Selecting from crystals of space group R3 that contain oxygen by minimum direct gap

The task: find which of 15 crystals of space group R3 that contain oxygen reaches a minimum direct gap of 3.27 eV, within 0.10 eV, calculating one candidate at a time with revTPSS in VASP 6.6.1. These calculations use structures previously relaxed with PBEsol. Each candidate comes with a known mean atomic mass, listed below.

| candidate | mean atomic mass (u) |
|---|---|
| Sc2GaInO6 | 37.04 |
| TaNbAg2O6 | 58.56 |
| Li2BiPO6 | 34.98 |
| GaInBi2O6 | 69.85 |
| AlGa3O6 | 33.21 |
| GaIn3O6 | 51.02 |
| LaSc2AlO6 | 35.18 |
| Y3AlO6 | 38.97 |
| Li2TaSbO6 | 41.26 |
| Sc2AlBiO6 | 42.19 |
| Li2NbSbO6 | 32.45 |
| Li2BiAsO6 | 39.38 |
| NaLiTaNbO6 | 39.98 |
| Li2TaVO6 | 34.18 |
| YSc2AlO6 | 30.18 |

For crystals of space group R3 that contain oxygen, earlier results link a higher mean atomic mass to lower values of minimum direct gap in most cases, which guides the choice of candidate.

The first candidate is Li2BiPO6, with a minimum direct gap of 1.70 eV.

That is too low, so a crystal with a lower mean atomic mass comes next: Li2NbSbO6, with 32.45 u. It gives 3.33 eV.

The search therefore ends here with the crystal sought.